### Setting the band gap of MgZnSe2 (R3m) by thickness of a film with (11-20) faces

For MgZnSe2 (R3m), which thickness of a film with (11-20) faces gives a band gap of 2.082 eV within 0.009 eV? Calculations with PBEsol in VASP answer this. Results can be obtained only for 6.1, 8.2, 10.2 and 12.2 Å.

Start at 6.1 Å. Result: 2.269 eV. The first run used a setting at the end of the range. Its result was too high. Only settings on one side remain. The next run uses 10.2 Å. It gives 2.133 eV. Right direction, too small a step. We go on to 12.2 Å. Result: 2.080 eV. The target was 2.082 eV. This result is within the tolerance, so the search stops.